Here the strain along [001] under uniaxial stress is varied until the calculated density of states near the Fermi level of PdPtTe2 (Pmmm) lies within 0.004 states/eV per atom of 0.150 states/eV per atom. All runs use PBEsol in VASP. The available settings are -1.5, 0, +1.5 and +3 %, and runs at any other setting are not possible.

The search begins at 0 %, where the calculation gives 0.174 states/eV per atom. As the result is too high and the direction of change is not yet known, the workflow tries +3 % next and obtains 0.236 states/eV per atom.

A straight line through the last two runs reaches the target at about -1.2 %. The nearest available setting is -1.5 %, which gives 0.152 states/eV per atom. This result lies within the tolerance around the target of 0.150 states/eV per atom, so the search stops here after three runs.